This search covers 10 crystals that contain cobalt. The target density is 9.409 g/cm³, with a tolerance of 0.070 g/cm³. One candidate at a time is calculated with AM05, using VASP 6.6.1. The following table gives one known value per candidate, the mean atomic mass.

\begin{tabular}{lrr}
\hline
candidate & structure & mean atomic mass (u) \\
\hline
MnFeCo3Ni3 & P4mm & 58.0 \\
In4CoCu7 & P-3m1 & 80.3 \\
CoPd3Te2SeS & P3m1 & 93.1 \\
CoNiB2 & P4/mmm & 34.8 \\
Fe2CoSi & F-43m & 49.7 \\
Fe2CoGe & F-43m & 60.8 \\
CoRuSi4 & P4/mmm & 45.4 \\
Fe2CoPb & F-43m & 94.5 \\
Co3InN & Pm-3m & 61.1 \\
Fe2CoSn & F-43m & 72.3 \\
\hline
\end{tabular}

Earlier results for crystals that contain cobalt show a pattern. Those with a higher mean atomic mass mostly have a higher density. This guides our choice among them.

The first candidate is Fe2CoPb. Its density comes out at 11.634 g/cm³. This is above the target. A lower mean atomic mass should help. Co3InN has a mean atomic mass of 61.1 u, and its result is 9.365 g/cm³. The value meets the target of 9.409 g/cm³. The search ends with this crystal.